The effective hole mass of LiNbO3 (R3c) is to be brought to 2.274 mₑ, within 0.010 mₑ. The required biaxial strain in the (0001) plane is found by runs with RPBE, done in VASP 6.6.1. Calculations can be carried out at -1.5, -0.75, 0, +0.75 and +1.5 %, and at no other settings.

The starting point is 0 %. There, 2.232 mₑ is found. Too low a value is obtained. One run does not show the direction. A second run is therefore made at +0.75 %, with 2.268 mₑ. This lies within the tolerance of the target. The search is finished after two runs.